At which share of Cr replaced by Nb does the distance to the site's neighbours of Cr3Si (Pm-3n) come to 2.6506 Å, within 0.0040 Å? I tried to answer this with PET-OMAD-S calculations in UPET. Only the following settings could be computed: 0, 4.17, 8.33 and 16.67 %.

My first run, at 16.67 %, gives 2.6756 Å. At the edge of the available range, the first setting gives a value above the target. The search is thus restricted to one side. Setting 4.17 % is tried next and yields 2.6519 Å. That meets the target: at 4.17 %, the value is 2.6519 Å, after two runs in total.